Searching among crystals of space group Ima2 that contain oxygen for a target effective electron mass

Which of these 9 crystals of space group Ima2 that contain oxygen has an effective electron mass of 0.357 mₑ, give or take 0.020 mₑ? We work through them one by one with PBE runs in VASP 6.6.1.

From earlier calculations we already know the band gap for every candidate. Here they are:

| candidate | band gap (eV) |
|---|---|
| HfSiO4 | 4.49 |
| Ca2Sc2O5 | 3.63 |
| SnSiO4 | 2.35 |
| HfGeO4 | 3.89 |
| Ca2In2O5 | 1.01 |
| In2TeO | 0.85 |
| Zn2GeSnO6 | 1.74 |
| BaSrI2O | 3.17 |
| In2Pb2O5 | 1.35 |

For crystals of space group Ima2 that contain oxygen, past results show band gap and effective electron mass mostly rising together: a larger band gap, a larger effective electron mass. That steers the search. First candidate: HfGeO4, with an effective electron mass of 0.783 mₑ. Since the value exceeds the target, the next candidate is In2TeO, whose band gap is smaller at 0.85 eV. Its result is 0.367 mₑ. So this crystal is the one the search was after. Done after two runs.